### Searching crystals of space group R3 for a wanted density of states at the Fermi level

The goal is a density of states at the Fermi level of 0.593 states/eV per atom, within 0.010 states/eV per atom. The candidates are 10 crystals of space group R3. We compute them one by one using PBE in the unnamed code. We start from what earlier calculations give us. That is the mean nearest-neighbour distance of every candidate, listed below.

```
candidate  mean nearest-neighbour distance (Å)
Cu2GeSnO6                               1.9788
YV3O6                                   2.0094
Pt4SiGe3                                2.5327
TiTaMn2O6                               1.9948
Pd4SiGe3                                2.5922
TiNbMn2O6                               1.9833
CdCuSn2O6                               2.0942
ZnCuSn2O6                               2.0608
TiMn2MoO6                               1.9823
Ni4SiGe3                                2.4104
```

Here is a rule of thumb for crystals of space group R3. When the mean nearest-neighbour distance is larger, the density of states at the Fermi level is mostly lower. Earlier results support this, and we use it to choose.

First up is ZnCuSn2O6, which gives 0.486 states/eV per atom. The value is below the target. Next comes a crystal with a smaller mean nearest-neighbour distance: TiMn2MoO6, at 1.9823 Å. Its result is 0.362 states/eV per atom. With TiMn2MoO6, we got further from the target. The rule of thumb did not hold here. The mean nearest-neighbour distance clearly is not the whole story. We fell short. So we pick Cu2GeSnO6, which has a smaller mean nearest-neighbour distance of 1.9788 Å. The result is 0.596 states/eV per atom. This meets 0.593 states/eV per atom within the tolerance. So the search has found its crystal.